# Screening crystals that contain indium for a target value of maximum zone-centre phonon frequency without LO shift

Among 17 crystals that contain indium, we look for one whose maximum zone-centre phonon frequency without LO shift comes to 611 cm⁻¹ within 20 cm⁻¹, calculating the maximum zone-centre phonon frequency without LO shift with PET-MAD-S 1.6 in UPET for one candidate after another. As a starting point, the following table lists the bulk modulus for each candidate, as known from earlier calculations.

```
candidate,structure,bulk modulus (GPa)
InCu2Sb,P-6m2,82.9
YSc2InN4,I4/mmm,181.8
In4Sb2PN,R3m,54.7
ScInN2,I4_1/amd,194.2
AlGaIn4P6,P3m1,69.2
Al3In3Sb4P2,P3m1,52.2
Ga2InAsN2,P3m1,111.7
BaIn2AgIr,I4mm,59.8
Cs2LiInI6,P4/mmm,13.3
AlIn4As3N2,C2,84.3
In3Te4,Fd-3m,39.7
GaInTlSb3,Imm2,43.3
LiIn2BiSe2,I-4m2,34.1
In4CuAg,I422,60.4
Ga4In2As5P,Pm,61.4
GaInP2,P-4m2,71.5
V3InCu3Pd,P4mm,140.3
```

Earlier results for crystals that contain indium show that those with a higher bulk modulus mostly have a higher maximum zone-centre phonon frequency without LO shift as well, and this guides the choice among the candidates.

Taking Al3In3Sb4P2 as the first candidate, we obtain a maximum zone-centre phonon frequency without LO shift of 419 cm⁻¹.

To raise the result, a crystal with a higher bulk modulus is chosen, namely Ga2InAsN2 at 111.7 GPa, and it yields 624 cm⁻¹.

This is the crystal that was sought, and the search ends here.